Which of 10 crystals of space group Pm-3 has a maximum zone-centre phonon frequency without LO shift of 194.5 cm⁻¹, within 5.0 cm⁻¹? The maximum zone-centre phonon frequency without LO shift is calculated for one candidate at a time with SevenNet-l3i5 in SevenNet. Earlier calculations give the volume per atom of every candidate. These values are collected in the following table.

| candidate | volume per atom (Å³) |
|---|---|
| Mn6FeNi | 11.3 |
| V6NiGe | 13.2 |
| V6NiSi | 12.8 |
| Ta6CuAu | 17.6 |
| AlInMo6 | 16.1 |
| V6AlP | 13.0 |
| NaScPd6O8 | 12.1 |
| V6NiSn | 14.0 |
| AlW6Si | 15.7 |
| V6AlIn | 14.9 |

Among crystals of space group Pm-3, a larger volume per atom has in earlier results mostly gone together with a lower maximum zone-centre phonon frequency without LO shift. The search draws on this tendency.

The first candidate is NaScPd6O8. Its maximum zone-centre phonon frequency without LO shift comes out as 491.1 cm⁻¹. The result exceeds the target. We therefore turn to Ta6CuAu, whose volume per atom of 17.6 Å³ is larger. Its value is 195.3 cm⁻¹. The result falls within the tolerance around the target. This crystal is therefore the one looked for, found after two runs.